Selecting from crystals of two elements by Debye temperature

Using VASP with rSCAN, we calculate the Debye temperature of 8 crystals of two elements, one at a time, until one reaches 388 K within 20 K.

Earlier calculations give the volume per atom of each candidate, listed below.

```
candidate           volume per atom (Å³)
CdO (rock salt)                   13.122
GeO2 (rutile)                      9.394
HfPt (CsCl type)                  18.099
AlN (wurtzite)                    10.342
ZrAs (rock salt)                  20.273
VN (rock salt)                     8.596
HfN (rock salt)                   11.444
GaSb (zinc blende)                28.864
```

Among crystals of two elements, a larger volume per atom has mostly gone with a lower Debye temperature in earlier results. We use this to pick candidates. The first candidate is GeO2, with a Debye temperature of 771 K. To bring the value down, the search moves to a larger volume per atom and takes ZrAs (20.273 Å³), which gives 386 K. That matches the target of 388 K, so this is the crystal sought.